# Which biaxial strain in the (0001) plane gives VSbSe4 (P-6m2) the mean nearest-neighbour distance we want?

The task is to find the biaxial strain in the (0001) plane at which VSbSe4 (P-6m2) has a mean nearest-neighbour distance of 2.653 Å, within 0.001 Å. I use PBE+D3(BJ) in VASP 6.6.1 for the calculations. I can only run the calculations at -2, -1, 0, +1 and +2 %, so the answer must be picked from these settings.

Starting at +2 %, I obtain 2.669 Å. With the value too high, I look at what we know: stretching a crystal usually moves its atoms apart. This points me to +1 %, and that run gives 2.661 Å. By a straight line through the two most recent points, the target lies at about 0.0 %. At 0 %, the closest setting I can use, I get 2.653 Å. This meets the target of 2.653 Å within the tolerance, and the search stops.